# The density of Zr2HfTiO8 (Cmmm) and the biaxial strain in the (001) plane needed to reach a given value

The question for Zr2HfTiO8 (Cmmm) is this: at which biaxial strain in the (001) plane does its density come to 6.238 g/cm³, within 0.010 g/cm³? Calculations with PBE in CP2K will tell us. The only settings at which we can run the calculation are -3, -2, -1 and 0 %.

The first run, at 0 %, gives 5.998 g/cm³.

To correct a value that is too low, we use the fact that stretching a crystal usually lowers its density. It points to -1 % as the next setting, for which we find 6.079 g/cm³.

A straight line through the last two runs reaches the target at about -3.0 %. The nearest available setting is -3 %, which gives 6.240 g/cm³.

That falls within the tolerance, so no further runs are needed, and the search is complete after three runs.